Which biaxial strain in the (11-20) plane gives ZnSnO3 (R3c) a volume per atom of 11.762 Å³? A deviation of up to 0.020 Å³ is accepted. The volume per atom is calculated with PET-OMat-S in UPET 0.3.1. Only -0.75, 0, +0.75 and +1.5 % are open to calculation.

The first setting tried is +0.75 %. It yields 11.854 Å³. So far the result is too high. We know that stretching a crystal usually gives it more volume. That points to -0.75 %, which gives 11.651 Å³.

The linear estimate from the last two runs is about +0.07 %. We take 0 %, the nearest available, and obtain 11.751 Å³. With 11.751 Å³, the run at 0 % meets the target of 11.762 Å³. In total, three runs were needed.